## Picking a crystal with a set band gap from crystals of space group I4_1/a

The question is which of 8 crystals of space group I4_1/a has a band gap of 3.59 eV, within 0.10 eV. To answer it, the band gap is calculated with WC in Quantum ESPRESSO, one candidate after the other. Structural relaxation was done beforehand, with PBEsol. The candidates and their known values of the mean atomic mass are given below.

\begin{tabular}{lr}
\hline
candidate & mean atomic mass (u) \\
\hline
RbTcO4 & 41.08 \\
CaAu2O4 & 71.14 \\
KTcO4 & 33.35 \\
ZrHfO4 & 55.62 \\
SrAu2O4 & 77.94 \\
WBiO4 & 76.14 \\
WSbO4 & 61.60 \\
WPbO4 & 75.84 \\
\hline
\end{tabular}

Within crystals of space group I4_1/a, those with a higher mean atomic mass have mostly shown a smaller band gap in earlier results, and this guides the search. We start with WBiO4, which gives 0.00 eV. To bring the value up, the search moves to a lower mean atomic mass. With 41.08 u, RbTcO4 is chosen, and it gives 3.60 eV. This is the crystal that was sought, and no further candidates need to be checked.